# Target maximum zone-centre vibration frequency for AgTe3 (Im-3m): scan of share of Te replaced by Se

Which share of Te replaced by Se gives AgTe3 (Im-3m) a maximum zone-centre vibration frequency of 107 cm⁻¹ within 2 cm⁻¹? Runs with MACE-MPA-0 in MACE 0.3.16 answer this. Calculations can be run at 0, 33.3, 66.7 and 100 % and at no other settings.

At 0 %: 100 cm⁻¹. With the value from the extreme setting too low, the search moves inward to 66.7 %, which gives 133 cm⁻¹. The runs at 0 % and 66.7 % bracket the target. Next, 33.3 % between them, giving 108 cm⁻¹. That matches 107 cm⁻¹ within tolerance, and the search stops here, after three runs. The setting for exactly 107 cm⁻¹, interpolated between runs, is about 29.1 %.